### Biaxial strain in the (001) plane needed for the target band gap of Cu2O (Pn-3m)

Using PBEsol in VASP, we search for the biaxial strain in the (001) plane at which the band gap of Cu2O (Pn-3m) equals 0.552 eV within 0.006 eV. Runs are possible only at 0, +0.8, +1.6 and +2.4 %.

Run 1 at +2.4 % gives 0.431 eV.

Since the first run, at an extreme setting, came out too low, settings on only one side are left. Next: +1.6 %, giving 0.469 eV.

A linear estimate from the last two runs puts the target near -0.15 %. We run at 0 %, the closest available setting, and get 0.550 eV.

The result meets the target of 0.552 eV within tolerance, and the search is complete.